Using PBE in VASP, we look for the strain along [100] under uniaxial stress that brings the density of W2Si3Ge (Amm2) to 10.44 g/cm³, within 0.01 g/cm³. The set of allowed settings is limited to -2, -1, 0, +1 and +2 %.

The first run, at 0 %, gives 10.29 g/cm³.

At this point the value is too low. It is known that stretching a crystal usually lowers its density, so the search moves to -2 %. The result there is 10.43 g/cm³.

That is close enough to 10.44 g/cm³, and no further runs are needed.